The aim is to find the pressure at which Ti3SbO2 (P-3m1) has a lattice parameter a of 3.018 Å, to within 0.003 Å. The runs use r2SCAN in the unnamed plane-wave code. The settings available for the runs are 0, 3, 6, 9 and 12 GPa, and no others.

First setting: 3 GPa. Result: 3.065 Å. Because pressure usually shortens the lattice parameters and the current value is too high, the next setting to try is 9 GPa. This yields 3.032 Å.

Following a straight line through the two latest results, the target should lie near 11.5 GPa. The run at 12 GPa, the nearest setting, gives 3.018 Å. This meets the target of 3.018 Å within the tolerance. The search is complete.